The question is at which biaxial strain in the (001) plane the mean nearest-neighbour distance of Al3In5AsP7 (Cm) reaches 2.4398 Å, to within 0.0020 Å. Calculations with GPAW 26.7.0 at the PBEsol level are used to answer it. Calculations are, however, available only at -3, -1.5, 0, +1.5 and +3 %, so the answer must be drawn from these settings alone.

A first calculation at +3 % produces 2.4744 Å. Because stretching a crystal usually moves its atoms apart, a value that is too high indicates which side of the range to explore. The next run, at +1.5 %, yields 2.4632 Å. Taking the last two results to lie on a straight line gives an estimate of about -1.6 %, and the run is made at the nearest available setting, -1.5 %. It gives 2.4407 Å. With the target met to within the tolerance, nothing further is required.